At which biaxial strain in the (001) plane does the volume per atom of NiSi (Pnma) come to 11.91 Å³, within 0.01 Å³? We settle this by calculations with PBEsol in VASP. Calculations are available only at the following settings: 0, +0.5, +1 and +1.5 %.

We begin at 0 % and obtain 11.81 Å³.

With the result too low, we can rely on a simple physical fact: stretching a crystal usually gives it more volume. The setting that this suggests next is +1 %, and it gives 11.91 Å³. Since this agrees with 11.91 Å³ within the tolerance, the search is complete after two runs.